**Looking for the share of Bi replaced by Sb that gives CuBiS2 (Pnma) the wanted volume per atom**

This search looks for the share of Bi replaced by Sb that brings the volume per atom of CuBiS2 (Pnma) to 20.90 Å³ (tolerance 0.06 Å³). Calculations use PBEsol in the unnamed plane-wave code. The available settings are limited to 0, 25, 50, 75 and 100 %, and the answer must be sought among these.

We started at 75 % and got 20.28 Å³. That falls short, but one run isn't enough to pick a direction. At 50 % we get 20.56 Å³. Drawing a straight line through the last two points puts the target near 20 %. So next is 25 %: 20.87 Å³. This falls within the tolerance of the target, and the search ends after three runs.